We sought the pressure at which the density of In2PN (P3m1) reaches 5.73 g/cm³, within 0.01 g/cm³, using PBEsol calculations in VASP. Within this study, runs can be made at 0, 1, 2 and 3 GPa and at no other setting.

We started at 3 GPa, which gives 5.85 g/cm³. At this stage the result was too high. It is known that pressure raises the density, so 2 GPa was chosen next, giving 5.79 g/cm³. A straight line through the last two runs reaches the target at about 1.0 GPa. The nearest available setting, 1 GPa, gives 5.73 g/cm³. Since this result is within the tolerance, no further runs were needed. In total, the search took three runs.